I searched for the share of Lu replaced by In at which the lattice parameter c of LuGaO3 (R3) is 14.171 Å, give or take 0.002 Å, using SevenNet-l3i5 in SevenNet 0.13.0. Runs are possible at 0, 25, 50, 75 and 100 % and at no setting in between.

The run at 50 % came first, with 14.177 Å.

Too high, but with only one run I couldn't tell which way to move. A second run at 100 % gave 14.241 Å.

On the other side, at 25 %, the result was 14.172 Å, after the last step had gone the wrong way.

This lands close enough to the target of 14.171 Å, and the search ended after three runs.